**Finding the biaxial strain in the (0001) plane that gives CaZrO3 (P3m1) a chosen mean nearest-neighbour distance**

For CaZrO3 (P3m1) I look for the biaxial strain in the (0001) plane at which the mean nearest-neighbour distance comes to 2.120 Å, within 0.001 Å, using LDA calculations in VASP. Keep in mind that the only settings I am able to compute are -2, -1, 0, +1 and +2 %.

Starting at +2 %, I find 2.131 Å.

The current result is too high. I use the fact that stretching a crystal usually moves its atoms apart, so 0 % is the natural next step. It gives 2.123 Å.

If the value changed linearly, the target would be reached at about -0.8 %. The closest available setting is -1 %. It gives 2.120 Å.

This is near enough to 2.120 Å, and the search is finished.